### Finding the pressure that gives Na2O (antifluorite) a chosen band gap

We seek the pressure at which Na2O (antifluorite) has a band gap of 2.317 eV, within 0.030 eV. The calculations use rev-vdW-DF2 in CP2K 2026.2. Only the following settings can be computed: 0, 2.5, 5 and 7.5 GPa.

The search begins at 7.5 GPa. This gives 2.478 eV. An extreme setting was tried first. The value there is too high. Only one direction is left open. Setting 2.5 GPa is run next. It yields 2.133 eV. The linear estimate from the last two runs is about 5.2 GPa. We run the nearest setting, 5 GPa. The result is 2.317 eV. The target of 2.317 eV is met within the tolerance. The search stops here.